Target: a band gap of 3.645 eV for Si5GeN8 (I-4), within 0.020 eV, to be reached by adjusting the biaxial strain in the (001) plane. Runs use PBE in GPAW 26.7.0. The settings open to us are limited to -3, -1.5, 0, +1.5 and +3 %.

The first run, at 0 %, gives 3.566 eV. Too low. With one point the direction is unknown, so the next run is at +1.5 %, giving 3.462 eV. The last two runs give a linear estimate of about -1.1 %. Nearest available: -1.5 %, with 3.650 eV. This is within the tolerance, so the search ends.